# A search among films with (11-20) faces for a given surface energy

The target is a surface energy of 1.052 J/m², within 0.050 J/m², among 13 films with (11-20) faces. We evaluate the candidates singly with PET-MAD-S 1.6+D3(BJ) in UPET. Earlier calculations give the mean nearest-neighbour distance of each candidate, as the table lists.

```
candidate	crystal structure	film	mean nearest-neighbour distance (Å)
ZnSiN2(11-20)	P3m1	4.6 Å	1.743
HfSiC2(11-20)	P3m1	6.6 Å	1.931
GaInN2(11-20)	P3m1	5.0 Å	1.934
Zn2Cd3Te3S2(11-20)	R3m	4.3 Å	2.495
ZnAlPS(11-20)	R3m	13.4 Å	2.291
AlGaSbP(11-20)	R3m	6.2 Å	2.413
AlInP2(11-20)	R3m	8.0 Å	2.380
SrBi2O6(11-20)	P-31m	8.4 Å	2.107
Ga2S3(11-20)	R-3c	12.4 Å	2.260
Zn5Te3Se2(11-20)	R3m	4.2 Å	2.472
InAlSb2(11-20)	R3m	6.8 Å	2.686
In2CS(11-20)	P3m1	5.7 Å	2.239
SrPbF4(11-20)	R-3m	4.2 Å	2.324
```

Earlier work on films with (11-20) faces shows the surface energy mostly falling as the mean nearest-neighbour distance rises, so candidates with a larger mean nearest-neighbour distance are expected to have a lower surface energy.

The search starts with Zn5Te3Se2(11-20) and yields 0.414 J/m². Too low. The next candidate, In2CS(11-20), has a smaller mean nearest-neighbour distance (2.239 Å) and yields 1.067 J/m². With this result the search finds its crystal and stops after two runs.